Which of these 9 crystals of 5 elements has a band gap of 2.0 eV, within 0.1 eV? We calculate the band gap one candidate at a time, using rev-vdW-DF2 in CP2K 2026.2. All geometries come from a prior relaxation with r2SCAN.

The search starts from the known mean atomic mass of each crystal, listed here.

| candidate | structure | mean atomic mass (u) |
|---|---|---|
| Cs3RbLi2In2F12 | R3m | 48 |
| Ga2In2SbAsP2 | Cm | 78 |
| Ga2In2SbAsP2 | Pm | 78 |
| Al3Ga6In2SbP12 | C2 | 51 |
| Ca2LiMg2B3N6 | Fmmm | 18 |
| TiRuMo2CN | Imm2 | 61 |
| Ca3LiMgB3N6 | R-3m | 19 |
| CaLiMg3B3N6 | R-3m | 17 |
| Zn6Cd6TeSe2S9 | P31m | 68 |

For crystals of 5 elements, earlier results show a trend: those with a higher mean atomic mass mostly have a smaller band gap. The search uses this.

First candidate: CaLiMg3B3N6. Its band gap is 2.2 eV.

The result is above target. We move to a higher mean atomic mass and pick Ca3LiMgB3N6 (19 u). Result: 2.1 eV.

The target was 2.0 eV. This crystal meets it, so the search stops.